Among 10 crystals that contain lutetium, a crystal with a Debye temperature of 209.63 K, within 10.00 K, is sought. Each candidate is calculated in turn with PBEsol using VASP 6.6.1. Previously calculated values of mean nearest-neighbour distance are as follows.

```
candidate           mean nearest-neighbour distance (Å)
LuScO3 (P3m1)                                     2.137
LuYO3 (R3c)                                       2.173
Lu2InSbO6 (R3)                                    2.174
LuScTa2O8 (P2)                                    1.962
Na3LuY2S6 (C2/m)                                  2.734
LuRu2Sn (Heusler)                                 2.798
LuCo3B2 (P6/mmm)                                  2.182
Lu2O3 (P-3m1)                                     2.215
LuScInN3 (I4mm)                                   2.266
LuTl3 (Cu3Au type)                                3.284
```

As a guide, earlier data on crystals that contain lutetium show that the Debye temperature is mostly lower for those whose mean nearest-neighbour distance is larger. Candidate 1 is Lu2InSbO6, and the result is 344.69 K. This is above the target, so the next candidate has a larger mean nearest-neighbour distance: Na3LuY2S6, with a mean nearest-neighbour distance of 2.734 Å. It gives 341.91 K. With the result too high, the search turns to a larger mean nearest-neighbour distance. LuTl3, with 3.284 Å, gives 129.92 K. Too low. Moving to a smaller mean nearest-neighbour distance, the next candidate is LuRu2Sn (2.798 Å), with a result of 322.96 K. The search ends without a match. From the results so far and the rule that guided the search, the wanted crystal should have a mean nearest-neighbour distance between 2.798 Å and 3.284 Å, but none of the untried candidates lies in that interval. The closest result was that of LuTl3, at 129.92 K.